# Finding the biaxial strain in the (0001) plane that gives WMoSeS3 (P3m1) a chosen maximum zone-centre phonon frequency without LO shift

Calculations with PBE+D3(BJ), run in the unnamed plane-wave code, can tell us at which biaxial strain in the (0001) plane the maximum zone-centre phonon frequency without LO shift of WMoSeS3 (P3m1) comes to 478.3 cm⁻¹, within a tolerance of 0.9 cm⁻¹. Only the following settings can be computed: -4.5, -3, -1.5 and 0 %.

The first run, at 0 %, gives 461.1 cm⁻¹.

The first run already used a setting at one end of the available range, and its result came out too low. That leaves only settings on one side to try, so the next run uses -1.5 %. It gives 467.9 cm⁻¹.

Still short of the target, we push on to -3 %. The run there yields 473.8 cm⁻¹.

Drawing a straight line through the two most recent results points to about -4.1 %. We take the closest setting, -4.5 %, and get 478.8 cm⁻¹.

This result is within the tolerance, which brings the search to an end.